The task is to find the biaxial strain in the (0001) plane at which LaCl3 (P6_3/m) has a density of 3.82 g/cm³, to within 0.01 g/cm³. The calculations use PBE in CP2K 2026.2. Only the following settings are available for runs: -2.4, -1.6, -0.8 and 0 %.

The first run, at 0 %, gives 3.71 g/cm³. The value so far is too low. Since stretching a crystal usually lowers its density, the next setting should be −1.6 %. The run at −1.6 % gives 3.78 g/cm³. From a straight line through the last two points we estimate −2.51 %. The closest setting available is −2.4 %, giving 3.81 g/cm³. This result is close enough to the target of 3.82 g/cm³, and we stop here after three runs.

It helps to see all the runs together. The table gives them in the order in which they were done.

```json
[
  {"strain (%)": 0, "density (g/cm³)": 3.71},
  {"strain (%)": -1.6, "density (g/cm³)": 3.78},
  {"strain (%)": -2.4, "density (g/cm³)": 3.81}
]
```